Finding the thickness of a hydrogen-capped film with (100) faces that gives SiGe (Pnma) a chosen band gap

The question was at which thickness of a hydrogen-capped film with (100) faces the band gap of SiGe (Pnma) reached 0.71 eV, within 0.01 eV. We answered it with r2SCAN calculations in GPAW. Before these calculations, the structures were relaxed with PBE. The available settings were 9.8, 13.1, 16.3 and 19.6 Å. No others could be used.

The first run was at 9.8 Å. It gave 0.91 eV. The first run had used the setting at one end of the range. Its result was too high. Only settings on one side were left. The next was 16.3 Å. It gave 0.71 eV. This was within the tolerance. The search stopped.